Among films that contain nitrogen, a crystal with the wanted ionisation energy

The ionisation energy of 15 films that contain nitrogen is calculated one by one with PBE in VASP until one comes within 0.090 eV of 3.851 eV.

Values of the mean nearest-neighbour distance for all candidates come from earlier calculations and are shown here.

```
candidate,crystal structure,film,mean nearest-neighbour distance (Å)
CsCSN(100),–,"8 Å, S at the surface",1.806
ScInN2(010),Pmmn,4.6 Å,2.224
AlGaIn2N4(11-20),P3m1,5.1 Å,1.937
NaNO2(010),Imm2,11.0 Å,1.556
Al5AsP3N(100),–,"8 Å, N at the surface",2.202
ScAlInN3(100),–,"10 Å, Sc at the surface",1.975
MgSnN2(11-20),P3m1,8.6 Å,2.034
GaN(10-10),wurtzite,11.2 Å,1.911
MgHfN2(110),I-42d,6.9 Å,2.017
Ga2AsN(11-20),P3m1,3.6 Å,2.003
Al3GaPN3(11-20),P3m1,8.3 Å,1.929
Al5B5As2N8(11-20),–,"7 Å, As at the surface",1.665
B6As2PN3(10-10),P31m,13.4 Å,1.669
InBPN(11-20),R3m,6.8 Å,1.761
ScN(110),rock salt,16.0 Å,2.170
```

Since earlier results for films that contain nitrogen show that those with a larger mean nearest-neighbour distance mostly have a lower ionisation energy, the mean nearest-neighbour distance of each candidate offered a guide to where its ionisation energy would lie.

The first result is that of B6As2PN3(10-10): 4.212 eV. The result is too high. Turning to a larger mean nearest-neighbour distance, the next candidate is InBPN(11-20) (1.761 Å), which gives 4.917 eV. With InBPN(11-20), the result moved in the wrong direction, so the mean nearest-neighbour distance does not fully determine the outcome. The search continues from here. With the value too high, a candidate with a larger mean nearest-neighbour distance follows. MgHfN2(110), whose mean nearest-neighbour distance is 2.017 Å, gives 3.816 eV. This is the crystal sought, since its result meets the target of 3.851 eV.